Sought here is the biaxial strain in the (001) plane that gives Ga3As2N (I-4m2) a mean nearest-neighbour distance of 2.2355 Å within 0.0010 Å. The values come from PBEsol in Quantum ESPRESSO 7.5. At settings other than -0.8, 0, +0.8 and +1.6 %, no runs can be done.

A first calculation at 0 % returns 2.2427 Å. It is known that stretching a crystal usually moves its atoms apart. With the current value too high, that points to −0.8 %, and the run there gives 2.2357 Å. This falls within the tolerance, so the search for 2.2355 Å ends with two runs.